Target: longitudinal speed of sound equal to 7.63 km/s within 0.06 km/s, among 11 crystals that contain ruthenium. Method SevenNet-l3i5, code SevenNet 0.13.0, one candidate per run. Earlier calculations give the following mean nearest-neighbour distances for the candidates:

| candidate | structure | mean nearest-neighbour distance (Å) |
|---|---|---|
| Ru3WO8 | Immm | 1.9469 |
| Al3Ni2Ru | P-3m1 | 2.5187 |
| Co2Rh3Ru | C2/m | 2.5887 |
| Ru5Re | P-62m | 2.6760 |
| Sr2RuPbO6 | P4/mmm | 2.1850 |
| Ni3RuSi4 | Pm | 2.3199 |
| CoRu2Sn | Pm-3m | 2.6054 |
| RuGe3O8 | Immm | 1.9190 |
| Sr2CaRu3O9 | P4/mmm | 2.1394 |
| PtRhRu2 | I4/mmm | 2.7217 |
| Al3NiRu | I4mm | 2.5089 |

Among crystals that contain ruthenium, a larger mean nearest-neighbour distance has mostly gone with a lower longitudinal speed of sound in earlier results, so the search uses that.

The calculated longitudinal speed of sound of Ni3RuSi4, the first candidate, is 6.25 km/s. Since the value is too low, a smaller mean nearest-neighbour distance is needed. RuGe3O8, with 1.9190 Å, gives 7.66 km/s. That is close enough to 7.63 km/s to be within the tolerance, so this crystal is the one sought.